The question is at which strain along [0001] under uniaxial stress the transverse strain of GaAlAs2 (R3m) reaches 0.18 %, within 0.03 %. I answered it with PET-OMat-S+D3(BJ) calculations in UPET. Runs are limited to -1.5, -0.75, +0.75 and +1.5 %, and no other settings are available.

I started at +0.75 % and got -0.15 %. As the value is too low and a crystal that is stretched in one direction usually shrinks across it, the search shifts to -0.75 %. That run gave 0.16 %. Good enough, as it's inside the tolerance, and the search ends there.